Tuning the density of Na4Br3Cl (Pm-3m) by biaxial strain in the (001) plane

For Na4Br3Cl (Pm-3m), we look for the biaxial strain in the (001) plane that brings the density to 3.11 g/cm³, allowing a tolerance of 0.01 g/cm³. Each run is a calculation with PBEsol in VASP. The calculations are limited to a fixed set of settings, namely -1, 0, +1 and +2 %, and no values in between are available.

The first calculation is done at 0 %. It gives 3.06 g/cm³. The value so far is too low. Since stretching a crystal usually lowers its density, the next setting should lie on the side this indicates, and so we take -1 %, which gives 3.10 g/cm³. That lies within the tolerance of the target, so the search ends here.